Target elastic constant C12 among crystals of two elements

The question is which of 13 crystals of two elements has an elastic constant C12 of 26.72 GPa, within 3.00 GPa. The elastic constant C12 is calculated for one candidate at a time with PBE+D3(BJ) in CP2K 2026.2.

For reference, mean nearest-neighbour distance is listed below for all candidates, taken from calculations made earlier.

```
candidate    structure  mean nearest-neighbour distance (Å)
LaC2            I4/mmm                                1.736
AlAs       zinc blende                                2.460
AlN        zinc blende                                1.890
CdSe         rock salt                                2.834
BaO          rock salt                                2.798
AlSb       zinc blende                                2.667
SrGa3       Cu3Au type                                3.159
AgS        zinc blende                                2.439
AlAs              Pa-3                                2.425
InBi       zinc blende                                2.936
AlP        zinc blende                                2.361
InSb          wurtzite                                2.841
Sn3N4           P6_3/m                                2.045
```

For crystals of two elements, earlier results indicate that the elastic constant C12 is mostly lower when the mean nearest-neighbour distance is larger. This trend was applied when selecting candidates. First, AlP is tried, giving 65.47 GPa. Too high a value is found, so the search moves to a larger mean nearest-neighbour distance. For BaO, with 2.798 Å, 39.85 GPa is obtained. The linear estimate from the last two results is a mean nearest-neighbour distance of about 3.022 Å. The remaining candidate nearest to that is InBi, at 2.936 Å, and it gave 28.52 GPa. This crystal matches the target of 26.72 GPa within the tolerance and is taken as the result of the search.